For Na4CuPdF8 (P-1), the aim is a mean nearest-neighbour distance of 2.056 Å within 0.001 Å, reached by varying the biaxial strain in the (001) plane. The runs use MACE-MPA-0+D3(BJ) in MACE 0.3.16. Runs can be carried out at -1.2, 0, +1.2 and +2.4 %, and at no other setting.

A first calculation at +2.4 % yields 2.072 Å. Physical reasoning fixes the next step. The present value is too high, and stretching a crystal usually moves its atoms apart, so the search continues with 0 %, giving 2.064 Å.

The last step did not go far enough, so -1.2 % follows, with a result of 2.056 Å. This satisfies the tolerance, which concludes the search.